Selecting from crystals of space group P3m1 on the basis of effective electron mass

To find which of 12 crystals of space group P3m1 reaches an effective electron mass of 0.135 mₑ within 0.010 mₑ, calculations with PBEsol in GPAW are made candidate by candidate.

The minimum direct gap of each candidate is known from earlier calculations and is listed below.

```
candidate,minimum direct gap (eV)
Be2Cd4Se3S3,1.0
BaBeTe2,1.1
MgHg2PbS4,0.5
MgZnCdTe3,1.0
NaAgCl2,1.8
CsKHfF6,7.2
ZnS,2.1
Mg6Te2SeS3,1.4
YScInN3,2.0
MgZnS2,2.4
Cu2AuI3,0.5
Mg6Te5Se,2.0
```

Among crystals of space group P3m1, a larger minimum direct gap has mostly gone with a larger effective electron mass in earlier results, and this guides the search.

Calculated first, Mg6Te5Se gives 0.207 mₑ.

Since the result is too high, the next candidate has a smaller minimum direct gap. This is BaBeTe2, at 1.1 eV, and it gives 0.205 mₑ.

That is too high, so a crystal with a smaller minimum direct gap comes next: Cu2AuI3, whose minimum direct gap is 0.5 eV. It gives 0.097 mₑ.

That is too low, so a crystal with a larger minimum direct gap comes next: Be2Cd4Se3S3, whose minimum direct gap is 1.0 eV. It gives 0.143 mₑ.

Since this is within the tolerance of the target value, this crystal is the one that was looked for, found after four runs.